Calculations with LDA, carried out in GPAW 26.7.0, are used to find the shear strain between [110] and [001] that brings the minimum direct gap of MgSe (rock salt) to 2.52 eV, within 0.02 eV. The data cover the settings 0, +1.8, +3.6 and +5.4 % and no others.

Starting at +5.4 % yields 2.31 eV. Too low a value at the very first setting, which lies at one end of the range, leaves settings on one side only. Of these, +1.8 % is tried next and gives 2.53 eV. That result meets the target of 2.52 eV within the tolerance, so no further runs are needed.